Locating a prescribed elastic constant C11 within crystals of three elements

Which of 10 crystals of three elements has an elastic constant C11 of 242.8 GPa, within 10.0 GPa? The elastic constant C11 is calculated with PET-OMat-S in UPET, one candidate at a time.

Each candidate has a mean nearest-neighbour distance from earlier calculations. These are listed below.

```json
[
  {"candidate": "CrMoN2 (P4/mmm)", "mean nearest-neighbour distance (Å)": 2.094},
  {"candidate": "Zr2AlN (P6_3/mmc)", "mean nearest-neighbour distance (Å)": 2.452},
  {"candidate": "Cd2BiCl (R-3m)", "mean nearest-neighbour distance (Å)": 3.067},
  {"candidate": "NiCu2Ir (P3m1)", "mean nearest-neighbour distance (Å)": 2.546},
  {"candidate": "Co3TeO6 (R3)", "mean nearest-neighbour distance (Å)": 1.997},
  {"candidate": "Sr2Zn5Cd5 (P-6m2)", "mean nearest-neighbour distance (Å)": 2.869},
  {"candidate": "HfCdN2 (I4_1/amd)", "mean nearest-neighbour distance (Å)": 2.225},
  {"candidate": "Mg4P2Se (P4/mmm)", "mean nearest-neighbour distance (Å)": 2.631},
  {"candidate": "MnCoNi (P3m1)", "mean nearest-neighbour distance (Å)": 2.431},
  {"candidate": "GaInN2 (R-3m)", "mean nearest-neighbour distance (Å)": 2.215}
]
```

Among crystals of three elements, a larger mean nearest-neighbour distance has mostly gone with a lower elastic constant C11 in earlier results. The search uses this as a guide.

The search starts with HfCdN2, which gives 311.9 GPa. Too high. A crystal with a larger mean nearest-neighbour distance is chosen, Zr2AlN (2.452 Å), and gives 234.7 GPa. This crystal is the one sought, and the search stops after two runs.